Sought is the pressure at which Mo2TeSe2S (P3m1) has a maximum zone-centre phonon frequency without LO shift of 445.2 cm⁻¹, within 1.0 cm⁻¹. Calculations with PBE+D3(BJ) in the unnamed plane-wave code are used. Only 0, 2, 4, 6 and 8 GPa are supported as settings for new runs.

A first run is made at 2 GPa, giving 429.9 cm⁻¹. Too low. A second run at 6 GPa is needed to establish the direction and gives 440.0 cm⁻¹. From a straight line through the last two results, the target is expected at about 8.1 GPa. The run at 8 GPa, the nearest possible, gives 444.6 cm⁻¹. This result lies within the tolerance of the target value, so no further runs were made.

All runs described above are listed below in the order in which they were made.

| pressure (GPa) | max. phonon at Γ, no LO shift (cm⁻¹) |
|---|---|
| 2 | 429.9 |
| 6 | 440.0 |
| 8 | 444.6 |